### Tuning the in-plane stress of SrHfO3 (Imma) by biaxial strain in the (001) plane

The question is which biaxial strain in the (001) plane brings the in-plane stress of SrHfO3 (Imma) to -9.23 GPa, with a tolerance of 0.90 GPa. It is answered with PBE calculations in VASP. No runs can be made at settings other than -3, -1.5, +1.5 and +3 %.

A first run at +1.5 % yields 4.15 GPa. The last result is too high. Given that more stretching needs more tensile stress, the search moves to -1.5 %. This setting yields -4.60 GPa.

From a straight line through the two latest points, the target lies at about -3.1 %. At -3 %, the nearest setting, the result is -9.70 GPa. This meets the target within the tolerance. The search ends after three runs.